Tuning the volume per atom of Ga3InAs3P (Pm) by share of Ga replaced by Al

Task: find the share of Ga replaced by Al at which Ga3InAs3P (Pm) has a volume per atom of 23.430 Å³ ± 0.008 Å³, using PBEsol in VASP. Calculations are limited to the settings 0, 33.3, 66.7 and 100 %.

We start at 33.3 % and obtain 23.327 Å³.

The value is too low, and with only one run the direction is open, so a second run is made at 100 %. Result: 23.434 Å³.

That meets the target 23.430 Å³ within the tolerance. Search complete after two runs.

Between the runs, interpolation gives about 97.5 % for a value of exactly 23.430 Å³.